# Matching a required formation energy within crystals of three elements

Candidates are taken from 14 crystals of three elements and calculated one by one with the unnamed code at the r2SCAN+D3(BJ)-ATM+SOC level, until one has a formation energy within 0.0400 eV/atom of −0.5740 eV/atom. Earlier calculations give the following volume per atom for each candidate.

```
candidate  structure  volume per atom (Å³)
Nb4CN2         I-4m2                  12.1
Pt3SnS8        P-3m1                  20.2
W3MoS8         P-6m2                  18.2
GaTlS2         P-6m2                  24.6
Be5CdTe6        P31m                  24.1
TaNb2N3          R32                  10.8
Zn5CdTe6        P31m                  29.2
Ta2NbN3          R32                  10.7
InB5N6          P3m1                  10.7
Zr4CN2         I-4m2                  14.1
MoSn3S8        P-6m2                  21.6
ScB5N6          P3m1                  10.6
YAuGe         P6_3mc                  20.6
PtSn3S8        P-3m1                  22.1
```

For crystals of three elements, earlier results indicate that the formation energy is mostly higher where the volume per atom is larger. Candidates are selected accordingly.

First calculated: MoSn3S8, with a formation energy of −0.3887 eV/atom. The result exceeds the target. The next choice, Pt3SnS8, has a smaller volume per atom of 20.2 Å³ and gives −0.5532 eV/atom. This crystal fits the search, which ends after two runs.